The biaxial strain in the (0001) plane required for a target minimum direct gap in CsKHfF6 (P3m1)

The aim was to find the biaxial strain in the (0001) plane for which the minimum direct gap of CsKHfF6 (P3m1) equals 7.03 eV within 0.02 eV. All runs used PBE in SIESTA. Calculations are available only at the following settings: -2.4, -1.2, 0, +1.2 and +2.4 %.

An initial calculation at −1.2 % yields 7.20 eV. This lies above the target. A second run at −2.4 %, needed to determine the direction of change, yields 7.26 eV. The straight line through the last two points meets the target at roughly +2.2 %. We therefore ran +2.4 %, the nearest available setting, and obtained 6.94 eV. From a linear estimate based on the last two runs, the target should be reached near +1.0 %. The run at +1.2 %, the nearest available setting, gives 7.04 eV. This lies within the tolerance of the target value, and the search therefore stops here.